A target ionisation energy among films that contain indium

To find which of 12 films that contain indium reaches an ionisation energy of 4.743 eV within 0.050 eV, the candidates are calculated one by one with PBE in GPAW.

For each candidate, the band gap is already known from earlier calculations and is given in the following table.

| candidate | crystal structure | film | band gap (eV) |
|---|---|---|---|
| GaInS3(010) | Cm | 5.7 Å | 1.31 |
| YInN2(11-20) | R-3m | 6.9 Å | 0.17 |
| In3Sb2P(100) | I-4m2 | 9.1 Å | 0.47 |
| InAlSb2(11-20) | R3m | 9.1 Å | 0.87 |
| GaInBiAs(11-20) | R3m | 6.7 Å | 0.25 |
| GaInBi2(11-20) | P3m1 | 4.7 Å | 1.10 |
| GaInAs2(100) | C2 | 8.4 Å | 0.96 |
| In3SbAsP(100) | Imm2 | 4.4 Å | 0.96 |
| In2O3(0001) | R-3c | 4.9 Å | 1.15 |
| AlGaIn2As4(010) | Cm | 4.2 Å | 1.68 |
| In2TeC(11-20) | R3m | 6.0 Å | 0.29 |
| AlInSbP(11-20) | P3m1 | 8.5 Å | 0.93 |

As earlier results for films that contain indium show, those with a larger band gap tend to have a higher ionisation energy, which serves as a guide in choosing candidates.

1. The first candidate is AlGaIn2As4(010), with an ionisation energy of 5.261 eV.
2. Next comes GaInS3(010), chosen for its smaller band gap of 1.31 eV because the last result was too high, and it yields 6.005 eV.
3. Moving away from the target, the result for GaInS3(010) runs against the rule of thumb, and band gap evidently is not all that counts. The search goes on. Since the value is too high, a crystal with a smaller band gap is chosen next. This is In2TeC(11-20), with 0.29 eV, and it gives 4.643 eV.
4. Too low a result points to a larger band gap, and In3Sb2P(100), at 0.47 eV, is calculated next, yielding 4.608 eV.
5. Against the rule of thumb, In3Sb2P(100) lands further from the target, which shows that band gap alone does not decide the outcome. The search goes on. Since the value is too low, a crystal with a larger band gap is chosen next. This is InAlSb2(11-20), with 0.87 eV, and it gives 4.757 eV.

Here the tolerance is met, and this crystal is the one that was looked for.